Minimum direct gap of Si5Ge3 (P3m1) as a function of biaxial strain in the (0001) plane

Calculations with PBE in PySCF 2.15.1 are used to find the biaxial strain in the (0001) plane at which Si5Ge3 (P3m1) has a minimum direct gap of 0.802 eV, within 0.020 eV. The calculations were performed on structures relaxed in advance with PBEsol. Runs are possible only at the following settings: -1.5, -1, -0.5 and 0 %.

At 0 %, a value of 0.672 eV is obtained in the first run. The first run was made at one end of the available settings, and its value was too low. Only settings on one side remain, so -1 % was run next. It gave 0.842 eV. Since the target falls between the values at -1 % and 0 %, the next run is made at -0.5 %, between them. It gives 0.757 eV. Between the adjacent settings -1 % and -0.5 % the result passes 0.802 eV, but neither run is within the tolerance. The search therefore ends with no setting found. 0.842 eV, for -1 %, is the closest value, and a straight line between the two results reaches 0.802 eV at about -0.76 %.